Which of 11 single layers that contain selenium has an ionisation energy of 5.827 eV, within 0.030 eV? We calculate ionisation energy for one candidate at a time, at the HSE06+D3(BJ) level with VASP 6.6.1. All structures had previously been relaxed at the PBEsol level.

From earlier calculations, the band gap of every candidate is already known and is given in the following table.

```
candidate    band gap (eV)
BiSb5Se9               1.0
Bi5SbSe9               1.3
Al4Te2SeS              2.5
Bi2Se3                 1.5
Bi2Sb4Se9              1.1
SrBi2Se4               1.8
Sb2Se3                 1.0
Al3GaTe2SeS            2.5
PbBi2Se4               1.3
Al2SeS                 2.8
CdBi2Se4               1.4
```

The choice of candidates relies on a trend from earlier results for single layers that contain selenium: a larger band gap mostly goes with a higher ionisation energy.

The calculation for Bi2Se3 comes first and returns 6.374 eV. Next is BiSb5Se9, whose band gap of 1.0 eV is smaller. Its result is 5.753 eV. The linear estimate for band gap is about 1.1 eV. Of the remaining candidates, Bi2Sb4Se9 (1.1 eV) is nearest and returns 5.811 eV. This identifies the crystal sought, which concludes the search.